**Screening crystals of space group R3m for a chosen estimated Vickers hardness**

Target: an estimated Vickers hardness of 5.75 GPa (tolerance 0.50 GPa) among 13 crystals of space group R3m. I run PET-MAD-S 1.6 in UPET on one candidate after another.

From earlier calculations I already have the bulk modulus of each candidate:

| candidate | bulk modulus (GPa) |
|---|---|
| Al3GaSbAs3 | 61.8 |
| Al3In2AsP4 | 70.5 |
| Al3B2As2P3 | 94.7 |
| InBSb2 | 53.0 |
| AlB3As2P2 | 115.9 |
| InBSbP | 77.1 |
| GaB4N5 | 306.5 |
| Al2PN | 121.7 |
| Al3Ga2As3P2 | 71.2 |
| AlB4As2P3 | 121.9 |
| In5As3P2 | 59.3 |
| AlGa3InSb5 | 46.8 |
| AlInB2As4 | 82.5 |

I go by a trend from earlier results for crystals of space group R3m: the ones with a higher bulk modulus mostly also have a higher estimated Vickers hardness.

The first crystal I calculate is GaB4N5, with an estimated Vickers hardness of 36.40 GPa. Above target, so I go to Al3In2AsP4, with a lower bulk modulus of 70.5 GPa, and get 5.64 GPa. This is the crystal sought. Search finished after two runs.